**Selecting from crystals of space group P4/nmm that contain arsenic by density**

The task is to find, among 13 crystals of space group P4/nmm that contain arsenic, the one with a density of 10.067 g/cm³ within 0.200 g/cm³. Calculations with SevenNet-l3i5 in SevenNet treat the candidates one by one.

For every candidate, the mean atomic mass is already known and appears in the table.

```json
[
  {"candidate": "NaZnAs", "mean atomic mass (u)": 54.4},
  {"candidate": "SrZnAsF", "mean atomic mass (u)": 61.7},
  {"candidate": "LiMnAs", "mean atomic mass (u)": 45.6},
  {"candidate": "SrNi2As2", "mean atomic mass (u)": 71.0},
  {"candidate": "SrPt2As2", "mean atomic mass (u)": 125.5},
  {"candidate": "Fe2As", "mean atomic mass (u)": 62.2},
  {"candidate": "ZrAgSiAs", "mean atomic mass (u)": 75.5},
  {"candidate": "NiRhAs", "mean atomic mass (u)": 78.8},
  {"candidate": "MgCuAs", "mean atomic mass (u)": 54.3},
  {"candidate": "SrAu2As2", "mean atomic mass (u)": 126.3},
  {"candidate": "YZnAsO", "mean atomic mass (u)": 61.3},
  {"candidate": "LiFeAs", "mean atomic mass (u)": 45.9},
  {"candidate": "KMgAs", "mean atomic mass (u)": 46.1}
]
```

The search relies on a trend from earlier results for crystals of space group P4/nmm that contain arsenic: where the mean atomic mass is higher, the density is mostly higher as well. Starting with ZrAgSiAs, the search obtains 6.971 g/cm³. That is too low, so the next candidate has a higher mean atomic mass: SrPt2As2, with a mean atomic mass of 125.5 u. It gives 10.146 g/cm³. The crystal therefore fits the target, which ends the search.